The question was at which pressure the minimum direct gap of MgSnO2 (P4mm) came to 2.93 eV, within 0.03 eV. This was answered by HSE06@PBE calculations in GPAW 26.7.0. Before these runs, the structures had been relaxed using PBE+D3(BJ). Settings available for the runs: 0, 2, 4 and 6 GPa. Nothing in between could be run.

Started at 4 GPa. Result: 2.42 eV. Too low. With only one point the direction was not known, so a second run followed at 0 GPa, giving 2.93 eV. The result lay within the tolerance, so the search stopped there.